# Which strain along [010] under uniaxial stress gives Si3Ge5 (Cm) the mean nearest-neighbour distance we want?

The task is to find the strain along [010] under uniaxial stress at which Si3Ge5 (Cm) has a mean nearest-neighbour distance of 2.410 Å, within 0.001 Å. I use PBE in GPAW 26.7.0 for the calculations. I can only run the calculations at -3, -2, -1 and 0 %, so the answer must be picked from these settings.

I start at 0 % and get 2.419 Å. The value so far is too high. Since stretching a crystal usually moves its atoms apart, I know which side to search on, and I try −1 % next. It gives 2.415 Å.

According to a linear estimate from the last two runs, about −2.2 % should hit the target. The nearest available choice is −2 %. It yields 2.410 Å. Close enough: the search finishes here, after three runs in total.

All runs from this section appear in the table below, in the same order as I made them.

```
strain (%)  mean nearest-neighbour distance (Å)
0                                         2.419
−1                                        2.415
−2                                        2.410
```